Which biaxial strain in its plane gives GeSe (single layer) the band gap we want?

I want the band gap of GeSe (single layer) to come to 0.90 eV, within 0.01 eV, and I search for the biaxial strain in its plane that achieves this with LDA calculations in GPAW. Keep in mind that the calculations cover just 0, +0.5, +1 and +1.5 %. Values in between were not computed.

The first calculation is at 0 %. It gives 0.79 eV.

Too low on the first run, at a setting that cannot be pushed further: so the remaining candidates all lie on one side. The next run uses +0.5 % and gives 0.86 eV.

I fit a straight line to the last two runs and read off about +0.79 %. The run at +1 %, the nearest available setting, gives 0.90 eV.

This is within the tolerance of the target, so I stop here after three runs.

The table below lists all the runs I have just described, in the order in which I made them.

\begin{tabular}{lr}
\hline
strain (\%) & band gap (eV) \\
\hline
0 & 0.79 \\
0.5 & 0.86 \\
1 & 0.90 \\
\hline
\end{tabular}